We need the strain along [001] under uniaxial stress that brings the density of TaNbCo4 (F-43m) to 11.12 g/cm³, within 0.01 g/cm³. Runs are made with PBE in VASP. We can run at -1, 0, +1 and +2 % and at no other setting.

Start at 0 %. Result: 11.16 g/cm³.
The value so far is too high. Since stretching a crystal usually lowers its density, the next setting is +1 %. It gives 11.12 g/cm³.
That meets the target of 11.12 g/cm³ within the tolerance. No further runs are needed.